The question here is which strain along [001] under uniaxial stress gives FeCoNi2 (Pmm2) a mean nearest-neighbour distance of 2.448 Å, within 0.001 Å, and we settled it with optB86b-vdW calculations in VASP 6.6.1. The available runs are restricted to -1, -0.5, 0, +0.5 and +1 %, and intermediate settings were not computed.

The search began at 0 %, where the value is 2.459 Å. The value so far is too high, and since stretching a crystal usually moves its atoms apart, the next run moved to -0.5 %, which gave 2.454 Å. By a linear estimate from the last two results the target lies near -1.10 %, so the next run was at -1 %, the closest available, giving 2.448 Å. This is within the tolerance, which ends the search after three runs.